Search among lead-doped crystals that contain cadmium for a given substitution energy

Sought among 8 lead-doped crystals that contain cadmium: a substitution energy of 0.40 eV, within 0.10 eV. Candidates are calculated one at a time with PBE in VASP.

Known distances to the site's neighbours of the candidates, taken from earlier calculations, are listed below.

| candidate | crystal structure | defect | mean distance to neighbours (Å) |
|---|---|---|---|
| Ga2CdO4 | spinel | Pb-doped, cell of 28 atoms | 2.309 |
| GaCd2CuSe4 | I-42m | Pb-doped, cell of 32 atoms | 2.820 |
| Sc2CdS4 | I-4 | Pb-doped, cell of 35 atoms | 2.702 |
| AlInCdO4 | R3m | Pb-doped, cell of 28 atoms | 2.232 |
| Al2CdTe4 | I-4 | Pb-doped, cell of 35 atoms | 3.035 |
| CdPd5As | P4/mmm | Pb-doped, cell of 28 atoms | 2.675 |
| MgCd3 | P6_3/mmc | Pb-doped, cell of 24 atoms | 3.234 |
| Mg2Cd | Cmcm | Pb-doped, cell of 36 atoms | 3.237 |

For lead-doped crystals that contain cadmium, earlier results link a larger distance to the site's neighbours mostly to a lower substitution energy. The choice of candidates follows this.

The first candidate, Pb-doped AlInCdO4, gives 5.65 eV.

Above the target, so a larger distance to the site's neighbours is tried next. Pb-doped Mg2Cd, at 3.237 Å, gives 0.34 eV.

Close enough to 0.40 eV, so this is the crystal sought.